## Searching crystals of space group P3m1 for the desired minimum optical phonon frequency

Which of 11 crystals of space group P3m1 has a minimum optical phonon frequency of 15.4 cm⁻¹, within 2.0 cm⁻¹? The candidates were calculated one at a time with PET-OMat-S in UPET to answer this. Previous calculations supply the bulk modulus for all candidates, listed in the table that follows.

```
candidate    bulk modulus (GPa)
Zn2HgTe3                  38.57
CdGeSbN                   54.06
MgZn2Hg3Te6               35.50
Ge2SnPb                   40.51
AuPdSn2                   78.81
NbGe2B                    85.01
Ga3InN4                  146.85
AlCoAg2                  103.68
AlGa3SbAs3                53.32
Hf5Ti3C4                 135.71
Cu8Se3S5                  79.07
```

Since earlier results for crystals of space group P3m1 mostly pair a higher bulk modulus with a higher minimum optical phonon frequency, candidates were chosen with this in mind.

The search begins with Cu8Se3S5, which gives a minimum optical phonon frequency of 19.8 cm⁻¹. Since the result lies above the target, the next candidate has a lower bulk modulus. It is CdGeSbN, at 54.06 GPa, and it gives 56.2 cm⁻¹. Against the expected trend, the result for CdGeSbN lies further from the target, a sign that more than the bulk modulus matters. The search proceeds. Since the result lies above the target, the next candidate has a lower bulk modulus. It is MgZn2Hg3Te6, at 35.50 GPa, and it gives 16.2 cm⁻¹. This is the crystal the search was looking for, so no further candidates were examined.